### Which of the crystals that contain cobalt has the wanted formation energy

Goal: a formation energy of -0.18 eV/atom, to within 0.03 eV/atom. The candidates are 10 crystals that contain cobalt. PBEsol calculations in the unnamed plane-wave code are run for one at a time.

The mean nearest-neighbour distance of every candidate is known from earlier calculations. Here they are.

| candidate | mean nearest-neighbour distance (Å) |
|---|---|
| CoW (R-3m) | 2.6219 |
| FeCoNi6 (R-3m) | 2.3920 |
| LiCo2O4 (Imma) | 1.8364 |
| ZrCo6Si3Ge3 (P-6m2) | 2.3780 |
| Y2MnCo2Ni (Pmma) | 2.6156 |
| FeCo2Ni (P4/mmm) | 2.4611 |
| Ti2Co3Pt2Ir (C2/m) | 2.6158 |
| Co2NiRuSi8 (Pmmm) | 2.3139 |
| Co3PtSi8 (C2/m) | 2.2995 |
| Al5Co2Ru3 (Cmmm) | 2.4892 |

The choice is guided by earlier results. In crystals that contain cobalt, a larger mean nearest-neighbour distance mostly comes with a higher formation energy.

1. The first candidate is Co2NiRuSi8. Its formation energy comes out at -0.51 eV/atom.
2. Too low. We move to a larger mean nearest-neighbour distance and pick Al5Co2Ru3 (2.4892 Å). The result is -0.62 eV/atom.
3. This goes against the rule of thumb. Al5Co2Ru3 moved the result away from the target. Other factors matter besides mean nearest-neighbour distance. The search continues. Since the result was too low, we chose CoW, with a larger mean nearest-neighbour distance (2.6219 Å). Its result was 0.28 eV/atom.
4. Next comes a linear estimate: a mean nearest-neighbour distance of about 2.5541 Å. That points to Y2MnCo2Ni, whose mean nearest-neighbour distance is 2.6156 Å. It gives -0.18 eV/atom.

That is close enough to -0.18 eV/atom. The search ends after four runs.